Screening crystals of four elements by maximum zone-centre phonon frequency without LO shift

The search asks which of 10 crystals of four elements has a maximum zone-centre phonon frequency without LO shift of 621.0 cm⁻¹, within 20.0 cm⁻¹. The maximum zone-centre phonon frequency without LO shift is calculated with PET-MAD-S 1.6 in UPET, one candidate at a time. Earlier calculations supply the volume per atom of the candidates, and the table below gathers these values.

| candidate | structure | volume per atom (Å³) |
|---|---|---|
| KInAg2F6 | Fm-3m | 17.6 |
| CdPb2Te2Se | I4mm | 31.0 |
| CdAu2SiSe4 | I-4 | 25.1 |
| HgSnPbSe3 | P3m1 | 26.8 |
| CuAgPdSb | F-43m | 16.9 |
| TiVSi3Ge | C2 | 13.6 |
| Y2TlCuS4 | Cmcm | 23.0 |
| Cd2HgSeS2 | Cm | 26.8 |
| CdGePbS4 | I-4 | 28.4 |
| BeGeTeC | I2_12_12_1 | 16.8 |

Among crystals of four elements, earlier results indicate that a larger volume per atom mostly goes with a lower maximum zone-centre phonon frequency without LO shift, so the search was steered by the volume per atom of each candidate.

A first calculation, for CdAu2SiSe4, returns 365.4 cm⁻¹. Since the value lies below the target, the search moves to a smaller volume per atom and takes BeGeTeC (16.8 Å³), which yields 609.5 cm⁻¹. This crystal is the one that was looked for, and the search stopped here.